The task is to find, among 14 crystals that contain nickel, one with a band gap on the k-point mesh of 2.6 eV, within 0.1 eV. Candidates are calculated one by one with PBE+U in VASP 6.6.1. Zero stands for any gap under 0.1 eV. Each candidate has a known formation energy from earlier work. The values are these:

```
candidate,structure,formation energy (eV/atom)
Zn2Ni2OF6,Fd-3m,-2.191
Mn3GaNi2O8,P2/c,-1.785
CsCrNiF6,Imma,-2.888
Ca3EuNi4Ge3,Cmcm,-0.497
Gd4ZrNiBi9,P2/c,-0.414
LiNiAsO4,Pnma,-1.827
EuNi5AsP2,Cmcm,-0.683
K4Co2NiO6,C2/m,-1.484
Rb2NiAs2O7,P2_12_12,-1.840
Rb4Ni2O5,P2_1/c,-1.252
Li3Mn2Ni5O12,C2,-1.543
RbK3Ni2O4,Cccm,-1.147
NiSn2B2O6,P2_1/c,-2.034
RbK2Ni2F7,I4/mmm,-2.715
```

Among crystals that contain nickel, earlier results link the two properties. When the formation energy is higher, the band gap on the k-point mesh is mostly smaller. The choice follows this. The search begins with Rb4Ni2O5, whose band gap on the k-point mesh is 1.7 eV. The last result is too low. So a crystal with a lower formation energy is next: Li3Mn2Ni5O12, with -1.543 eV/atom. It gives 0.3 eV. For Li3Mn2Ni5O12 the value went the wrong way. The rule of thumb failed here. The formation energy is not the only factor. The search continues. Since the result is too low, the next candidate has a lower formation energy. This is RbK2Ni2F7, with -2.715 eV/atom. Its result: 5.7 eV. By a linear estimate the target lies at a formation energy near -2.042 eV/atom. Among those left, NiSn2B2O6 is closest (-2.034 eV/atom). Its result: 2.0 eV. Draw a straight line through the last two results. The target falls at a formation energy of roughly -2.144 eV/atom. Next: Zn2Ni2OF6, with -2.191 eV/atom. It gives 2.6 eV. This is the crystal that was sought.